The aim is to find the strain along [001] under uniaxial stress at which the density of ThTi2O6 (C2/m) reaches 5.888 g/cm³, within 0.006 g/cm³. Calculations with SevenNet-l3i5 in SevenNet answer this. Runs could be carried out at 0, +1, +2 and +3 % and at no other setting.

At 0 %, the result is 5.936 g/cm³. The value obtained so far was too high. It is known that stretching a crystal usually lowers its density. The next run therefore used +2 %, on the side this points to. It gave 5.874 g/cm³.

Since the results at 0 % and +2 % bracket the target, +1 % is chosen next. It yields 5.905 g/cm³. Between the neighbouring settings +1 % and +2 %, the result passes the target of 5.888 g/cm³. Neither of the two results is close enough to count. The closest is the one for +2 %, at 5.874 g/cm³. The target would be reached at about +1.5 % if the result varied linearly between them.